At which biaxial strain in the (001) plane does the density of MnF2 (rutile) reach 3.79 g/cm³, within 0.01 g/cm³? This question is answered by calculations with PW91 in SIESTA. The setup permits calculations at 0, +1.2, +2.4 and +3.6 %, and no other values can be chosen.

The run at +3.6 % serves as a starting point and gives 3.73 g/cm³. It is known that stretching a crystal usually lowers its density. With the present value too low, the search therefore continues with +1.2 %, and the result is 3.83 g/cm³.

A linear estimate from the last two runs places the target near +2.2 %. We therefore run at +2.4 %, the closest setting available, and obtain 3.78 g/cm³. This result lies within the tolerance of the target, and the search ends here.